Problem: find the pressure for which the volume per atom of GaCuSe2 (I-42d) equals 20.468 Å³ within a tolerance of 0.070 Å³. Calculations use PBEsol in VASP 6.6.1. Consider only 0, 2, 4 and 6 GPa, since runs at any other setting are not possible here.

We begin at 2 GPa and obtain 20.960 Å³.

The current result is too high. It is known that pressure lowers the volume per atom. The search therefore moves to 4 GPa, which gives 20.472 Å³.

The tolerance is satisfied, and the search is complete.